Which of 11 crystals of space group P-62m has a volume per atom of 18.4 Å³, within 0.5 Å³? Candidates are calculated one at a time with PBE+D3(BJ) in Quantum ESPRESSO. The mean atomic mass is available for all candidates beforehand:

| candidate | mean atomic mass (u) |
|---|---|
| AlGa2B3As3N3 | 38.80 |
| Sr2H3NO6 | 24.02 |
| AlB5N6 | 13.76 |
| BaI2 | 130.38 |
| AlB5As6 | 44.21 |
| AlB5P6 | 22.24 |
| AlB5Sb6 | 67.63 |
| Li4C2N3F3 | 12.57 |
| Al3B3Sb2PN3 | 35.82 |
| Ba2H3NO6 | 32.31 |
| Al2GaB3As3N3 | 35.24 |

Within crystals of space group P-62m, candidates with a higher mean atomic mass have mostly shown a larger volume per atom in earlier results, which directs the selection.

Run 1: AlGa2B3As3N3, giving 15.6 Å³.

Since the value is too low, the next candidate is AlB5As6, whose mean atomic mass is higher (44.21 u). Result: 18.7 Å³.

This crystal is the one sought, and the search ends.